## Which pressure gives SnSb (P6/mmm) the wanted volume per atom

Search log for SnSb (P6/mmm): which pressure gives a volume per atom of 25.641 Å³, with a tolerance of 0.100 Å³? Each point is an r2SCAN calculation in GPAW 26.7.0. Runs can be done at 0, 1.5, 3 and 6 GPa only.

The search starts at 0 GPa, which gives 27.988 Å³. With the value too high and the fact that pressure lowers the volume per atom, 1.5 GPa is the next setting to run. It yields 27.270 Å³. Fitting a straight line to the last pair of runs points to about 4.9 GPa. At 6 GPa, the nearest setting on offer, the result is 25.636 Å³. That is within tolerance, so the search stops here.